Calculations with GFN1-xTB in tblite 0.8.0 are used to identify which of 12 crystals of space group Cm has a longitudinal speed of sound of 9.705 km/s, to within 0.200 km/s. They are done one candidate at a time. For all candidates, the mean atomic mass is known in advance:

| candidate | mean atomic mass (u) |
|---|---|
| AlInP2 | 50.94 |
| B4AsP3 | 26.39 |
| AlGa3SbAs3 | 72.83 |
| HfSi4C5 | 35.09 |
| Al4Ga2AsP5 | 39.76 |
| SiGe4Sn5 | 91.22 |
| AlB5As2P4 | 29.56 |
| Si5GeSnC3 | 36.78 |
| Ga5InAs5P | 72.42 |
| Si4GeC5 | 24.50 |
| AlGa3In2P6 | 54.30 |
| AlB3PN3 | 16.55 |

In earlier results for crystals of space group Cm, the mean atomic mass and the longitudinal speed of sound mostly move in opposite directions: a higher mean atomic mass goes with a lower longitudinal speed of sound. This is used to select the next candidate.

For AlGa3In2P6, taken first, the result is 4.615 km/s.

The result falls short of the target. The next candidate therefore has a lower mean atomic mass: AlB3PN3 (16.55 u), which gives 9.586 km/s.

This agrees with the target of 9.705 km/s within the tolerance, which identifies the crystal sought after two runs.